The search covers 10 crystals of space group I4/m, with a target band gap of 2.78 eV and a tolerance of 0.20 eV. Calculations are made with PBE in ABINIT, one candidate at a time. Earlier calculations give the following values of formation energy for the candidates.

```
candidate,formation energy (eV/atom)
Sr2HfTiO6,-3.2266
Nb4N5,-1.0747
TiW4,-0.0746
Sr2PtSeO6,-1.4590
Nb4CN4,-0.8789
Sr2HfSnO6,-2.7581
Sr2PtTeO6,-1.5950
Sr2RuSnO6,-1.9217
W4Mo,-0.0035
Sr2ZrSnO6,-2.7215
```

Among crystals of space group I4/m, a higher formation energy has mostly been found together with a smaller band gap in earlier calculations, and the search is guided accordingly.

Sr2PtTeO6 is calculated first, giving 0.18 eV. Too low. A lower formation energy is chosen next, that of Sr2HfTiO6 (−3.2266 eV/atom), which yields 2.72 eV. This crystal is therefore the one that was sought, and the search ends.